# Transverse speed of sound across crystals that contain nitrogen: finding a match to the target

The question is which of 11 crystals that contain nitrogen has a transverse speed of sound of 2.7 km/s, within 0.1 km/s. The transverse speed of sound is calculated for one candidate at a time with MACE-MPA-0 in MACE 0.3.16.

For all candidates the mean atomic mass is known in advance, as shown in the following table.

```
candidate,mean atomic mass (u)
Nb4VC2N3 (P-6m2),48.86
ZnSiN2 (P3m1),30.37
In6Sb5N (P31m),109.31
Ti2Nb2C3N (I4/mmm),41.45
TiTaNb5N7 (Cm),56.53
Zr3HfN4 (Cmmm),63.52
Zr2TiNbN4 (Pmmm),47.41
Si3GeN4O2 (P1),24.49
HfWN2 (P-6m2),97.59
Sc3Ga2InN6 (Cm),39.43
Zr4Nb2CN5 (P-3m1),52.73
```

For crystals that contain nitrogen, earlier results show that the transverse speed of sound is mostly lower where the mean atomic mass is higher, so the search follows that trend.

1. Ti2Nb2C3N was calculated first and gives a transverse speed of sound of 5.3 km/s.
2. As the result lies above the target, the search continues with HfWN2, where the mean atomic mass is higher at 97.59 u, and obtains 2.5 km/s.
3. The value falls short, so the next choice is Zr3HfN4, whose mean atomic mass of 63.52 u is lower. Its result is 3.8 km/s.

Unfortunately this one ends without a hit. Every result so far, read together with the rule that steered the search, points to a mean atomic mass between 63.52 u and 97.59 u, and none of the candidates we haven't tried yet lies in that range. For the record, HfWN2 came closest to 2.7 km/s with 2.5 km/s.